Goal: find which of 15 crystals of three elements comes to a minimum direct gap of 2.70 eV, within 0.10 eV. I ran PBEsol in ABINIT, one candidate after another. I collected the formation energy of the candidates from earlier calculations in this table:

| candidate | structure | formation energy (eV/atom) |
|---|---|---|
| HfZnN2 | I4_1/amd | -1.065 |
| WSnO5 | Pmn2_1 | -1.824 |
| ScInO3 | P6_3/mmc | -2.561 |
| PbTiO3 | P4mm | -2.390 |
| LiCuO | Cmcm | -1.094 |
| AlGa2N3 | P6_3mc | -0.917 |
| TiSi2O6 | C2 | -2.913 |
| LuBiO4 | C2/c | -2.029 |
| LiAlO2 | R-3m | -2.810 |
| TaNbO5 | P2_1/m | -2.806 |
| In2MoO6 | P-31m | -1.666 |
| Al2PbO4 | Ama2 | -2.501 |
| SiGeO4 | Pnc2 | -2.210 |
| AlInO3 | I4/mcm | -2.189 |
| TaAlO4 | Cmmm | -2.975 |

Earlier results for crystals of three elements show that those with a higher formation energy mostly have a smaller minimum direct gap. I used this to guide the choice. First candidate: HfZnN2, with 1.70 eV. That is too low, so next is a crystal with a lower formation energy: In2MoO6, with -1.666 eV/atom. It gives 2.09 eV. The linear estimate from the last two points gives a formation energy of about -2.606 eV/atom. Of the remaining crystals, ScInO3 comes closest at -2.561 eV/atom, with 2.34 eV. Since the result is below the target, I picked LiAlO2, with a lower formation energy of -2.810 eV/atom. Its result is 6.47 eV. Above the target, so I went to a higher formation energy. TaNbO5 (-2.806 eV/atom) gives 2.77 eV. That is close enough to 2.70 eV, so the search ends with this crystal.